Calculations with PBEsol in VASP 6.6.1 were used to locate the biaxial strain in the (0001) plane at which the volume per atom of Zn3SeS2 (P3m1) came to 20.89 Å³, within 0.08 Å³. Only the settings -1.5, 0, +1.5 and +3 % were available for the calculations.

A first calculation was performed at 0 % and yielded 20.26 Å³. Because stretching a crystal usually gives it more volume and the last result was too low, the search proceeded to +1.5 %. This run gave 20.68 Å³. The last step went in the right direction but not far enough, so the next run was made further on, at +3 %. It gave 21.09 Å³. The search ended without a match. The neighbouring settings +1.5 % and +3 % bracketed the target of 20.89 Å³, yet both results were outside the tolerance. +3 % came closest, at 21.09 Å³, and a straight line between the two results reached the target at roughly +2.3 %.

The runs described above were made in the order shown below.

| strain (%) | volume per atom (Å³) |
|---|---|
| 0 | 20.26 |
| 1.5 | 20.68 |
| 3 | 21.09 |